Calculations with VASP at the PBEsol level are used to find the biaxial strain in the (0001) plane at which MgZnHg6Te6SeS (R3m) has a density of 7.256 g/cm³ ± 0.010 g/cm³. Runs exist for -1.5, -0.75, 0, +0.75 and +1.5 % only. Other settings are not covered.

The first run, at −1.5 %, gives 7.290 g/cm³.

The current value is too high. Since stretching a crystal usually lowers its density, the next setting is 0 %, which gives 7.153 g/cm³.

The target falls between the values obtained at −1.5 % and 0 %, so the next run is at −0.75 %. Result: 7.220 g/cm³.

The target 7.256 g/cm³ is bracketed but not met. The results for −1.5 % and −0.75 %, two neighbouring settings, both miss the tolerance. −1.5 % is the closer of the two, with 7.290 g/cm³. A linear fit through both results meets 7.256 g/cm³ at about −1.14 %.

The following table lists every run described above, in order of execution.

| strain (%) | density (g/cm³) |
|---|---|
| −1.5 | 7.290 |
| 0 | 7.153 |
| −0.75 | 7.220 |